I wanted one of 14 crystals that contain selenium with an effective hole mass of 0.38 mₑ, within 0.03 mₑ. The candidates were calculated one by one with MS2 in GPAW.

Here is the band gap for each candidate, taken from earlier calculations:

| candidate | band gap (eV) |
|---|---|
| In4SeC2S (I-4) | 0.63 |
| Ga4SeC2S (I-4) | 1.67 |
| Zn5CdSe2S4 (P3m1) | 1.74 |
| SrSe (rock salt) | 2.62 |
| NbCu3Se4 (P-43m) | 1.51 |
| AlGaAg2Se4 (I-4) | 1.12 |
| CdSe (zinc blende) | 0.92 |
| GeSe2 (P3_121) | 1.51 |
| KLaSe2 (R-3m) | 2.53 |
| MgBeSe2 (P3m1) | 3.37 |
| CsAuSe (Cmcm) | 2.00 |
| GeSnSe4 (I-4) | 1.91 |
| Cd4TeSeS2 (Cm) | 0.78 |
| RbAuSe (Cmcm) | 2.06 |

What helps here is that, in earlier results for crystals that contain selenium, a larger band gap has mostly come with a larger effective hole mass. So the band gap can guide which one to check. The first candidate is MgBeSe2, and its effective hole mass comes out at 0.60 mₑ. That's above the target. Next is SrSe, whose band gap is smaller at 2.62 eV, and it gives 0.48 mₑ. Going by a straight line through the last two results, the target sits at roughly 2.00 eV in band gap. Next is CsAuSe (2.00 eV), the closest match left, at 0.92 mₑ. CsAuSe went in the opposite direction to what the band gap suggested, so the band gap is only a rough guide. Since the result is above the target, I picked a crystal with a smaller band gap, In4SeC2S with 0.63 eV, and got 0.15 mₑ. A straight-line fit to the last two points suggests a band gap of about 1.04 eV. That makes AlGaAg2Se4 (1.12 eV) the best remaining pick, and it comes out at 0.37 mₑ. This one meets the target of 0.38 mₑ, so the search ends here after five runs.